# Finding the strain along [010] under uniaxial stress at which Al5GaP6 (Cm) reaches a target minimum direct gap

The goal is to find the strain along [010] under uniaxial stress that brings the minimum direct gap of Al5GaP6 (Cm) to 1.51 eV, with a tolerance of 0.01 eV. Each run is an LDA calculation in CP2K 2026.2. The structures used here come from an earlier relaxation with PBEsol. Keep in mind that runs exist for -2.4, -1.6, -0.8 and 0 % only.

The calculation at 0 % comes out at 1.65 eV. Our first run sat at the end of the range of settings, and its value came out too high. Only settings on one side remain, so we try -0.8 % next, which gives 1.62 eV. That moved toward the target, but not far enough. The next run is further on, at -1.6 %, and gives 1.57 eV. A linear estimate based on the last two runs points to about -2.56 %. We take the nearest available setting, -2.4 %, which gives 1.51 eV. The result is within the tolerance, and the search is finished after four runs.